This section records a search among 9 crystals of space group Im-3 for one with a volume per atom of 19.4 Å³, within 0.4 Å³. Each candidate was calculated in turn with PBE+U in VASP 6.6.1.

For all candidates, the mean atomic mass was known beforehand. It is listed here.

| candidate | mean atomic mass (u) |
|---|---|
| MgMn4Ni3O12 | 31 |
| CaMn4Cr3O12 | 30 |
| GdIr4Ge12 | 106 |
| CaNi3Sn4O12 | 44 |
| NaCr4Co3O12 | 30 |
| EuPt4Ge12 | 106 |
| GdFe4As12 | 75 |
| CaV3Rh4O12 | 40 |
| TmAl4Ni3O12 | 32 |

For crystals of space group Im-3, earlier results indicate that a higher mean atomic mass mostly goes with a larger volume per atom, and I chose the candidates with this in mind.

For the first candidate, GdFe4As12, the volume per atom is 17.1 Å³.

The result lies below the target, so the next candidate was GdIr4Ge12, with a higher mean atomic mass of 106 u. Its result is 19.3 Å³.

This crystal meets the target of 19.4 Å³, and I ended the search here.